# Selection by mean nearest-neighbour distance within a set of crystals of two elements

Which of the 9 crystals of two elements has a mean nearest-neighbour distance of 2.627 Å, within 0.010 Å? To answer this, candidates were calculated one after another with rVV10 in the unnamed code. For each candidate the mean atomic mass is already available, and the values are listed below.

| candidate | structure | mean atomic mass (u) |
|---|---|---|
| SiTe2 | P2_1/c | 94.43 |
| NiO2 | fluorite | 30.23 |
| TaSe2 | R3m | 112.96 |
| ZnS | Cmcm | 48.72 |
| GeSn3 | P-4m2 | 107.19 |
| Bi2Te3 | R3m | 160.15 |
| TeSe | P2 | 103.29 |
| PbS2 | R-3m | 90.44 |
| MoTe2 | P6_3/mmc | 117.05 |

For crystals of two elements, previous calculations indicate that those with a higher mean atomic mass mostly also have a larger mean nearest-neighbour distance, and the next candidate was chosen on this basis.

The initial candidate was SiTe2, whose mean nearest-neighbour distance came out at 2.562 Å.

Since the value was too low, TeSe was calculated next, its mean atomic mass of 103.29 u being higher. The result was 2.629 Å.

As the value lies within the tolerance, this is the crystal sought, found after two runs.